Matching a chosen density within a set of crystals of three elements

The question here is which of 13 crystals of three elements has a density of 8.86 g/cm³, within 0.20 g/cm³. We calculate the density one candidate at a time, with rev-vdW-DF2 in Quantum ESPRESSO. The following table gives the mean atomic mass of each candidate, known before the search starts.

```json
[
  {"candidate": "PtTeO (P3m1)", "mean atomic mass (u)": 112.89},
  {"candidate": "Pb2SeS (R-3m)", "mean atomic mass (u)": 131.36},
  {"candidate": "SrAl2Si2 (P-3m1)", "mean atomic mass (u)": 39.55},
  {"candidate": "ZnIn2S4 (R3m)", "mean atomic mass (u)": 60.47},
  {"candidate": "PtSbSe3 (C2/m)", "mean atomic mass (u)": 110.75},
  {"candidate": "BiSeCl (P6_3mc)", "mean atomic mass (u)": 107.80},
  {"candidate": "AlB5N6 (Amm2)", "mean atomic mass (u)": 13.76},
  {"candidate": "MgTl2C2 (P-3m1)", "mean atomic mass (u)": 91.42},
  {"candidate": "ScB3N4 (C2/m)", "mean atomic mass (u)": 16.68},
  {"candidate": "TaWSe4 (P-6m2)", "mean atomic mass (u)": 113.45},
  {"candidate": "FeBN2 (P-3m1)", "mean atomic mass (u)": 23.67},
  {"candidate": "CrBC (R-3m)", "mean atomic mass (u)": 24.94},
  {"candidate": "Pb8Se5S3 (Pm)", "mean atomic mass (u)": 134.29}
]
```

The search draws on a trend seen in earlier results for crystals of three elements: a higher mean atomic mass mostly comes with a higher density.

1. For CrBC, the first candidate, we get 5.38 g/cm³.
2. The result is below the target. Next is MgTl2C2, whose mean atomic mass is higher at 91.42 u, and it comes out at 8.93 g/cm³.

That matches 8.86 g/cm³ within the tolerance, so this crystal is the one, found after two runs.